### Search among crystals that contain oxygen for a target band gap

Target: band gap of 2.402 eV (tolerance 0.200 eV). Candidates: 11 crystals that contain oxygen. Method: LDA, VASP, one candidate per run.

The table lists the formation energy of every candidate, taken from earlier calculations.

```
candidate         structure  formation energy (eV/atom)
Be5CdO6                  Cm                       −2.67
VCdBiO6                 P-1                       −1.71
Hf4SO7                   P1                       −3.61
NbRuO4                 Cmmm                       −2.23
ScAlO3                  R3c                       −3.69
CaZnSi2O6              C2/c                       −3.00
AlBiTeO2               I4mm                       −1.54
SrGeO3     cubic perovskite                       −2.65
WSiGe2O8               C2/m                       −2.29
MgZnO2                   Cm                       −2.36
BaVCdO4                I4mm                       −2.36
```

The choice of the next candidate follows a trend seen in earlier results for crystals that contain oxygen: a higher formation energy mostly comes with a smaller band gap. First calculated: NbRuO4, with a band gap of 0.000 eV. The result falls short of the target. The next choice, CaZnSi2O6, has a lower formation energy of −3.00 eV/atom and gives 4.239 eV. Fitting a straight line to the last two points gives a formation energy of about −2.67 eV/atom. Be5CdO6, at −2.67 eV/atom, is the nearest match left. It yields 2.468 eV. This crystal fits the search, which ends after three runs.